**Mg2ZnCdTe4 (Cm): setting the volume per atom by biaxial strain in the (001) plane**

The question is which biaxial strain in the (001) plane brings the volume per atom of Mg2ZnCdTe4 (Cm) to 31.781 Å³, within 0.060 Å³. Calculations with PBEsol in VASP answer it. The set of possible settings is limited to -1.5, 0, +1.5 and +3 %.

At 0 %, the first result is 32.190 Å³. The value so far is too high. It is known that stretching a crystal usually gives it more volume. This points to -1.5 %. The run there gave 31.741 Å³. The value falls inside the tolerance. The search took two runs in all. An interpolation between the runs places an exact 31.781 Å³ at about -1.37 %.